**Finding the strain along [001] under uniaxial stress that gives Al2GaInN4 (P-42m) a desired uniaxial stress**

We want to find the strain along [001] under uniaxial stress at which Al2GaInN4 (P-42m) has a uniaxial stress of 2.4 GPa, to within 0.2 GPa, using PBEsol calculations in VASP 6.6.1. Calculations are available only at the following settings: -1.6, -0.8, +0.8 and +1.6 %.

We begin at +0.8 % and obtain 1.2 GPa.

With the result too low, we can rely on a simple physical fact: more stretching needs more tensile stress. The setting that this suggests next is +1.6 %, and it gives 2.4 GPa.

This is within the tolerance, so the search ends here after two runs.